## Screening densities of crystals that contain hafnium

Using RPBE in VASP 6.6.1, candidates from 8 crystals that contain hafnium are calculated one after the other until one has a density within 0.2 g/cm³ of 10.2 g/cm³. Candidates and their known mean atomic mass:

| candidate | mean atomic mass (u) |
|---|---|
| HfO2 (Pca2_1) | 70 |
| HfO2 (P2_12_12) | 70 |
| HfO2 (rutile) | 70 |
| HfC (rock salt) | 95 |
| HfGe (CsCl type) | 126 |
| HfB2 (P6/mmm) | 67 |
| HfIn4SiO6 (P1) | 63 |
| HfSiO4 (I4_1/amd) | 45 |

Guiding the choice: in earlier results for crystals that contain hafnium, those with a higher mean atomic mass mostly had a higher density. Starting with HfSiO4, the result is 6.7 g/cm³. Since this falls short, a candidate with a higher mean atomic mass is chosen: HfO2 (Pca2_1) (70 u), which returns 10.1 g/cm³. Close enough to 10.2 g/cm³. This crystal is the one, found after two runs.